Using PBE in GPAW, we calculate the minimum direct gap of 8 crystals of space group P4/m one after another until one reaches 0.5 eV within 0.1 eV. Before these calculations, the crystal structures are relaxed with PBEsol. We list the known mean atomic mass of all candidates below.

```
candidate   mean atomic mass (u)
Sr2ZrHfO6                   54.1
Cs2GeSnCl6                  67.0
Sr2ZrSnO6                   48.1
Sr2HfTiO6                   49.8
Cs2GeSnBr6                  93.7
Li2WSnO6                    41.2
Sr2HfSnO6                   56.8
Cs2GeSnI6                  121.9
```

Among crystals of space group P4/m, a higher mean atomic mass mostly goes with a smaller minimum direct gap in earlier results. We use this trend to choose the next candidate.

A first calculation for Cs2GeSnI6 gives 0.2 eV. Being below the target, this points to a crystal with a lower mean atomic mass, and Cs2GeSnBr6, at 93.7 u, yields 0.3 eV. This is too low, so we turn to a crystal with a lower mean atomic mass: Cs2GeSnCl6, with 67.0 u, gives 0.6 eV. This crystal is the one sought, and the search ends.